# Screening crystals of four elements for a target formation energy

Our question: which of 12 crystals of four elements has a formation energy of -0.506 eV/atom, within 0.090 eV/atom? We calculate the formation energy for one candidate at a time, with MACE-MPA-0 in MACE 0.3.16. From earlier calculations, we have the following values of mean nearest-neighbour distance.

| candidate | structure | mean nearest-neighbour distance (Å) |
|---|---|---|
| NiPtSiGe | P4mm | 2.46 |
| Ca2TiRuO6 | Pmm2 | 2.03 |
| BaAlInO4 | R3m | 2.06 |
| Ca2TiPbO6 | P4/mmm | 2.15 |
| In4SbAsP2 | Cm | 2.63 |
| Ba2LaRuO6 | C2/m | 2.19 |
| SrMgZnN2 | P2/c | 2.26 |
| TiTaRuW | F-43m | 2.74 |
| ZnCdGe4O10 | Amm2 | 1.88 |
| ZrFe6Si3Ge3 | P3m1 | 2.45 |
| Mg2ZnCuO4 | Pm | 1.96 |
| Nb2V2MoC5 | R-3m | 2.15 |

Among crystals of four elements, a larger mean nearest-neighbour distance mostly goes with a higher formation energy. This guides our choice. The first candidate is ZnCdGe4O10. Its formation energy comes out at -1.613 eV/atom. To bring the value up, the next candidate has a larger mean nearest-neighbour distance: Ba2LaRuO6 (2.19 Å). The result is -2.521 eV/atom. Against expectation, Ba2LaRuO6 moved us away from the target. The mean nearest-neighbour distance does not settle everything. We continue the search. Since the value is too low, a crystal with a larger mean nearest-neighbour distance is chosen next. This is In4SbAsP2, with 2.63 Å, and it gives -0.177 eV/atom. Above the target, so the next candidate should have a smaller mean nearest-neighbour distance. NiPtSiGe, at 2.46 Å, gives -0.355 eV/atom. A linear estimate from the last two results points to a mean nearest-neighbour distance near 2.32 Å. The closest remaining candidate is SrMgZnN2, with 2.26 Å. Its result is -0.511 eV/atom. This crystal meets the target, -0.506 eV/atom, and we stop after five runs.